So we have 9 bismuth-doped crystals to pick from. Target substitution energy: 5.536 eV, tolerance 0.200 eV. Calculations are MACE-MPA-0+D3(BJ) in MACE, one crystal at a time. Here is what earlier calculations give for the change in volume per atom of each candidate.

| candidate | crystal structure | defect | change in volume (%) |
|---|---|---|---|
| Mo2SeS3 | P-3m1 | Bi-doped, cell of 36 atoms | 1.28 |
| Ga2Se3 | I4_1md | Bi-doped, cell of 40 atoms | 1.00 |
| TiSnSe4 | P3m1 | Bi-doped, cell of 24 atoms | 3.47 |
| Sb2TeSe2 | R3m | Bi-doped, cell of 35 atoms | 0.81 |
| GaSe | R3m | Bi-doped, +2% biaxial strain in the (0001) plane, cell of 28 atoms | 0.52 |
| BaSnF4 | P4/nmm | Bi-doped, cell of 24 atoms | 0.64 |
| WMo3Se2S6 | Pmm2 | Bi-doped, cell of 24 atoms | 1.57 |
| Si3N4 | P31c | Bi-doped, cell of 28 atoms | 5.36 |
| ZrSnSe2S2 | P3m1 | Bi-doped, cell of 24 atoms | −0.02 |

Earlier results on bismuth-doped crystals tell us something. Changes in volume per atom and substitution energies mostly rise together there. A larger change in volume per atom points to a higher substitution energy. That guides the search. First candidate: Bi-doped Sb2TeSe2. Result: −0.361 eV. That's below the target. We go for a larger change in volume per atom: Bi-doped Si3N4, with 5.36 %. Result: 7.244 eV. Above target. Next is Bi-doped TiSnSe4, whose change in volume per atom is smaller, at 3.47 %. We get 2.549 eV. That was three runs in total. Put the results next to the search rule and we get a window for the change in volume per atom, from 3.47 % to 5.36 %. None of the untried crystals fits in that window. The nearest value we saw was for Bi-doped Si3N4: 7.244 eV.